**Which of the crystals that contain bismuth reaches the wanted formation energy?**

Among 12 crystals that contain bismuth, we look for a formation energy of −0.44 eV/atom, within 0.09 eV/atom. One candidate at a time, PBEsol calculations in GPAW 26.7.0 give the formation energy.

The table below lists the volume per atom of each candidate from earlier calculations.

| candidate | volume per atom (Å³) |
|---|---|
| AlInBiP (P3m1) | 28.3 |
| Li2PbBiP (P4mm) | 23.8 |
| CaCu2Bi2 (P-3m1) | 24.0 |
| KNb2BiO6 (I-42m) | 12.7 |
| In3BiTe4Se2 (Imm2) | 28.3 |
| Li2AuBi (F-43m) | 18.8 |
| MgPdBi (half-Heusler) | 22.2 |
| Ag3BiSe4 (C2/m) | 22.2 |
| TlBiTeSe (R3m) | 31.0 |
| Au2Bi (cubic Laves) | 21.1 |
| Sr2TiBiO6 (P4/mmm) | 14.0 |
| TaBiO4 (P-4m2) | 12.2 |

Among crystals that contain bismuth, a larger volume per atom mostly goes with a higher formation energy, according to earlier results. This guides which candidate we try.

1. We begin with CaCu2Bi2 and obtain a formation energy of −0.14 eV/atom.
2. Too high, so we pick MgPdBi, with a smaller volume per atom of 22.2 Å³, and get −0.49 eV/atom.

The search therefore ends with this crystal as the one we are looking for.